Searching among films with (100) faces for a chosen ionisation energy

The task is to find, among 11 films with (100) faces, one with an ionisation energy of 5.596 eV, give or take 0.100 eV. Candidates are calculated one by one with PBE in VASP. Previous calculations supply the band gap of all the candidates, gathered in the table below.

```
candidate       crystal structure             film  band gap (eV)
Sc5InN6(100)                 C2/m           14.4 Å           0.19
ZnGeN2(100)                Pna2_1           11.0 Å           1.02
Ge3Sn(100)                 Pmn2_1  4.2 Å, H-capped           2.45
Cd5Te2Se3(100)               Imm2            6.8 Å           1.46
Na4AgCl5(100)                Immm            8.0 Å           2.53
AlGaTeO6(100)             P-42_1m            6.9 Å           1.14
GaIn2As2P(100)               Imm2            6.3 Å           0.53
ZrTiO4(100)                 I-4m2            5.9 Å           2.57
CuBiTeO(100)               P4/nmm            8.1 Å           0.15
YSc4N5(100)                  C2/m            9.4 Å           0.65
SrTiO3(100)                I4/mcm            5.6 Å           3.05
```

Looking at earlier results for films with (100) faces, a larger band gap generally comes with a higher ionisation energy. This trend, limited to films with (100) faces, shapes the search.

Beginning with Ge3Sn(100), we obtain an ionisation energy of 5.371 eV.

Since the value is below the target, a crystal with a larger band gap comes next. Na4AgCl5(100), whose band gap is 2.53 eV, yields 5.636 eV.

This crystal is the one the search set out to find.